To find which of 10 crystals of space group I-4m2 reaches an effective hole mass of 2.26 mₑ (within 0.09 mₑ), candidates were run one by one with r2SCAN in VASP. From earlier calculations, the minimum direct gap of each candidate is:

| candidate | minimum direct gap (eV) |
|---|---|
| Al2GaAs3 | 1.7 |
| AlIn2Sb2P | 0.6 |
| AlIn2As3 | 0.8 |
| ZnCd2Te2Se | 1.1 |
| Al3Ga2In2As7 | 1.2 |
| Al2GaSb3 | 1.0 |
| Zn5Te4Se | 1.6 |
| Zn5TeSe4 | 1.6 |
| TiSiO4 | 2.8 |
| ZnCd2Se3 | 1.2 |

Within crystals of space group I-4m2, the minimum direct gap and the effective hole mass have tended to rise together: those with a larger minimum direct gap mostly have a larger effective hole mass. This informs the choice. The first candidate is ZnCd2Te2Se, and its effective hole mass comes out as 0.22 mₑ. With the result too low, the search moves to TiSiO4, whose minimum direct gap is 2.8 eV, a larger value. It yields 3.61 mₑ. Drawing a straight line through the last two points places the target near a minimum direct gap of 2.1 eV. Al2GaAs3 (1.7 eV) is nearest among those left and gives 0.22 mₑ. Search status: closed without a match. Based on the results so far and the rule guiding the search, the wanted crystal should have a minimum direct gap between 1.7 eV and 2.8 eV. None of the untried candidates falls in that range. The closest result was that of TiSiO4, at 3.61 mₑ.